The question is this. At which strain along [001] under uniaxial stress does the volume per atom of SiO2 (rutile) reach 7.84 Å³, within 0.01 Å³? We answer it with calculations using PET-MAD-S 1.6 in UPET 0.3.1. The available settings are limited to 0, +1.5, +3 and +4.5 %. Other settings cannot be computed.

At 0 %, the starting point, the value comes out as 7.80 Å³.
Here the result is too low. Since stretching a crystal usually gives it more volume, we can tell where to look rather than guess. The next run uses +3 %, and it yields 7.89 Å³.
A straight line through the last two runs reaches the target at about +1.3 %. The nearest available setting is +1.5 %, which gives 7.84 Å³.
That value is near enough to the target, so we stop after three runs.